Finding a crystal with a chosen quasiparticle mass enhancement among crystals that contain nickel

For a set of 11 crystals that contain nickel, the task is to find one with a quasiparticle mass enhancement of 1.25, within 0.07. Candidates are calculated one by one with PBEsol+DMFT in w2dynamics 1.1.5 on the bands of Quantum ESPRESSO 7.5. All structures used here had first been relaxed with r2SCAN. The DMFT results are for the paramagnetic state at 600 K.

Earlier calculations give the following values of maximum instantaneous d-shell moment for the candidates.

| candidate | max. instantaneous moment of a d shell (μB) |
|---|---|
| InNi3Sn2 (P6/mmm) | 0.96 |
| Ni5SiAs (P4/mmm) | 1.00 |
| Ta2Al3Ni (R-3m) | 0.99 |
| NiPdGe (P4/nmm) | 0.97 |
| InNi2Au (P4/mmm) | 0.98 |
| NiPt3 (Cu3Au type) | 1.08 |
| CoNiO2 (R-3m) | 1.09 |
| Al3Ni2Ag (P4/mmm) | 0.92 |
| NiAsO4 (I4_1md) | 1.41 |
| AlNi4 (I4/m) | 1.00 |
| InNiSb (half-Heusler) | 0.95 |

The choice was guided by earlier results for crystals that contain nickel, among which those with a larger maximum instantaneous d-shell moment mostly also have a larger quasiparticle mass enhancement.

We start with AlNi4, which gives a quasiparticle mass enhancement of 1.70.

The result is above the target, so we choose a crystal with a smaller maximum instantaneous d-shell moment, namely Al3Ni2Ag (0.92 μB). It gives 1.10.

The last two results give a linear estimate of about 0.94 μB for the maximum instantaneous d-shell moment. Among the candidates left, InNiSb is closest with 0.95 μB, and its result is 1.17.

A straight line through the last two results suggests a maximum instantaneous d-shell moment near 0.98 μB. Of those remaining, InNi2Au (0.98 μB) is closest, and it gives 1.47.

A linear estimate from the last two results points to a maximum instantaneous d-shell moment of about 0.96 μB. The closest remaining candidate is InNi3Sn2, with 0.96 μB, which gives 1.23.

This crystal is therefore the one the search was looking for.